Finding the shear strain between [110] and [001] that gives LiGeBO4 (I-4) the wanted maximum zone-centre phonon frequency without LO shift

We want the shear strain between [110] and [001] at which LiGeBO4 (I-4) has a maximum zone-centre phonon frequency without LO shift of 905 cm⁻¹, give or take 1 cm⁻¹. I used PBE in VASP to find it. I can only run it at 0, +1.5, +3 and +4.5 %.

The first run, at 0 %, gives 890 cm⁻¹. Since the first run already used a setting at the end of the range, there was nowhere to go but back. Its value had been too low. I moved to +1.5 %. That run gives 895 cm⁻¹.

The linear estimate from the last two runs is about +4.5 %. I used +4.5 %, the closest setting, and got 914 cm⁻¹. A linear estimate through the last two runs points to about +3.1 %. +3 % is the nearest setting available, and it gives 904 cm⁻¹. This one is within the tolerance. The search is finished.

The table below lists every run in the order it was done.

```json
[
  {"strain (%)": 0, "max. phonon at Γ, no LO shift (cm⁻¹)": 890},
  {"strain (%)": 1.5, "max. phonon at Γ, no LO shift (cm⁻¹)": 895},
  {"strain (%)": 4.5, "max. phonon at Γ, no LO shift (cm⁻¹)": 914},
  {"strain (%)": 3, "max. phonon at Γ, no LO shift (cm⁻¹)": 904}
]
```